### Searching crystals that contain magnesium for a given minimum direct gap

Among 11 crystals that contain magnesium we look for a crystal whose minimum direct gap is 4.722 eV to within 0.300 eV. Each candidate is calculated separately with GLLB-SC, using GPAW 26.7.0. The crystal structures were relaxed beforehand with PBE.

The following table gives the known mean atomic mass of every candidate.

| candidate | structure | mean atomic mass (u) |
|---|---|---|
| Sr2MgB2O6 | C2/m | 28.8 |
| MgZn2Hg3S6 | P3m1 | 79.1 |
| Ca2Mg4Bi3Sb | Cm | 92.6 |
| MgCO3 | R-3c | 16.9 |
| BaMgTeS | R3m | 80.3 |
| MgHgF4 | Cmmm | 50.1 |
| MgZnF4 | I4_1/amd | 27.6 |
| MgGeSe2 | P3m1 | 63.7 |
| MgZnF4 | P-42_1m | 27.6 |
| Mg2SeS | R3m | 39.9 |
| MgPb4Se2S3 | Cm | 110.7 |

For crystals that contain magnesium, earlier results suggest that a higher mean atomic mass usually comes with a smaller minimum direct gap, so the choice follows that trend.

For Sr2MgB2O6, chosen first, the result is 8.279 eV.

This is too high, so a crystal with a higher mean atomic mass is taken next: MgGeSe2, with 63.7 u. It gives 0.935 eV.

A straight line through the last two results puts the target at a mean atomic mass of about 45.7 u. Of the remaining candidates, MgHgF4 comes nearest (50.1 u) and gives 4.904 eV.

This matches the target of 4.722 eV within the tolerance. The crystal sought has been found.